To find a crystal among 9 crystals of space group I-42d that contain arsenic whose Young's modulus is 55.21 GPa, within 1.00 GPa, we run MACE-MPA-0 calculations in MACE 0.3.16 for one candidate at a time.

For each candidate the volume per atom is already known from earlier calculations. These values are collected below.

| candidate | volume per atom (Å³) |
|---|---|
| MgSnAs2 | 28.4 |
| Y2AsPO8 | 26.6 |
| CdGeAs2 | 26.3 |
| MgGeAs2 | 25.6 |
| CuSnAs2 | 24.8 |
| In2AsP | 28.0 |
| MgSiAs2 | 24.0 |
| ZnSnAs2 | 26.2 |
| CdSnAs2 | 29.4 |

In earlier results for crystals of space group I-42d that contain arsenic, the volume per atom and the Young's modulus mostly move in opposite directions, those with a larger volume per atom having a lower Young's modulus. We follow this trend in choosing.

Starting with MgGeAs2, we obtain 53.56 GPa. The value lies below the target, so the next candidate should have a smaller volume per atom. We choose CuSnAs2 (24.8 Å³) and obtain 54.55 GPa. This is the crystal that was sought, so the search ends here.